Which of 16 crystals of space group Pm that contain selenium has a Young's modulus of 29.81 GPa, within a tolerance of 1.00 GPa? To answer this, the Young's modulus is computed for each candidate in turn with PET-OMAD-S in UPET. For each candidate the volume per atom is known from prior calculations, as set out below.

```
candidate,volume per atom (Å³)
Mg2Hg2Te3Se,32.350
Zn2Pb2TeSe3,27.966
Zn4TeSeS2,22.104
Ge6Te2Se3S,22.944
Sn6Te2Se3S,27.331
TaNb3Se6,19.562
Pb6Te2Se3S,29.554
Zn3CdTe2Se2,26.569
Cd2Pb6Se5S3,25.769
Cd4Te2SeS,30.172
Zn2Cd4Se3S3,24.455
ZnCd7TeSe3S4,26.323
Mg3CdHgSe4S,26.313
Zn3PbTeSe2S,26.114
MgCd3Te2Se2,30.777
MgSnPb4Se2S4,24.906
```

The choice of candidates rests on earlier findings for crystals of space group Pm that contain selenium, according to which their volumes per atom and Young's moduli mostly vary in opposite directions.

The search begins with ZnCd7TeSe3S4, for which the calculation gives 44.82 GPa. The value lies above the target. The next candidate is therefore Pb6Te2Se3S, with a larger volume per atom of 29.554 Å³, and its calculation yields 59.09 GPa. The calculation for Pb6Te2Se3S departs from the target rather than approaching it. This indicates that other factors besides the volume per atom play a part. The search goes on. As the result is too high, Mg2Hg2Te3Se is chosen next, its volume per atom of 32.350 Å³ being larger. It produces 29.49 GPa. With this value the search is complete, as this crystal meets the requirement.